**Looking for the biaxial strain in the (100) plane that gives AlWO4 (C2/m) the wanted density**

We want the density of AlWO4 (C2/m) at 7.648 g/cm³, within 0.010 g/cm³, and need the biaxial strain in the (100) plane that gets us there. Method: PET-MAD-S 1.6+D3(BJ), program: UPET. The available settings are limited to 0, +1, +2 and +3 %, and the answer must be sought among these.

At +3 % the first run comes out at 7.512 g/cm³. +1 % is the next setting to try, since the current value is too low and stretching a crystal usually lowers its density. It comes out at 7.652 g/cm³. This falls within the tolerance of the target, and the search ends after two runs. Interpolated between runs, exactly 7.648 g/cm³ would come at roughly +1.06 %.